Problem: find the pressure for which the density of Sr2HfTiO6 (P4/mmm) equals 6.76 g/cm³ within a tolerance of 0.02 g/cm³. Calculations use LDA in VASP 6.6.1. Consider only 0, 4, 8 and 12 GPa, since runs at any other setting are not possible here.

A first calculation at 0 GPa gives 6.62 g/cm³. The value so far is too low. Since pressure raises the density, the next setting is 8 GPa. It gives 6.87 g/cm³.

The line through the two most recent results meets the target at roughly 4.5 GPa. Rounded to an available setting, this is 4 GPa, giving 6.75 g/cm³. The tolerance is satisfied, and the search is complete.